Among 13 crystals that contain gallium, we look for a formation energy of -0.4487 eV/atom within 0.0200 eV/atom. Candidates are run one after another with LDA in CP2K. Earlier calculations give the mean nearest-neighbour distance of each candidate, listed below.

```
candidate      structure  mean nearest-neighbour distance (Å)
GaInSb2             R-3m                                 2.88
Ga3Ni2             P-3m1                                 2.39
AlGaIn2As4         P-42m                                 2.49
AlGaBP3               Cm                                 2.11
GaInP2              P3m1                                 2.40
Y2ScGaN4            C2/m                                 2.23
Ga3Sn5              R-3m                                 3.19
AlGaB2P4           P-42m                                 2.09
AlGa2Tl3Se3S3         Cm                                 2.49
GaInBN3             Imm2                                 1.83
GaInSbAs            Pmm2                                 2.56
Ga2Bi2Te3           R-3m                                 2.86
GaIn2N3            I-4m2                                 2.05
```

Among crystals that contain gallium, a larger mean nearest-neighbour distance has mostly gone with a higher formation energy in earlier results, and the search uses this as a guide.

First up is AlGaB2P4: -0.2626 eV/atom.

With the result too high, we turn to GaInBN3, which has a smaller mean nearest-neighbour distance (1.83 Å). Result: -0.4437 eV/atom.

The search is therefore over: this crystal meets -0.4487 eV/atom.